## Strain normal to the plane of W2SeS3 (P3m1) as a function of biaxial strain in the (0001) plane

For W2SeS3 (P3m1), the biaxial strain in the (0001) plane is sought that gives a strain normal to the plane of 0.180 % to within 0.030 %. Each setting is evaluated with PBE+D3(BJ) in the unnamed plane-wave code. Because the runs were restricted to -1, -0.5, +0.5 and +1 %, intermediate settings are not considered here.

The first run, at +0.5 %, gives -0.165 %. It is known that a crystal that is stretched in a plane usually gets thinner across it. With the current value too low, the search therefore continues at -0.5 %, where the result is 0.171 %. In total two runs were needed, as this result falls within the tolerance.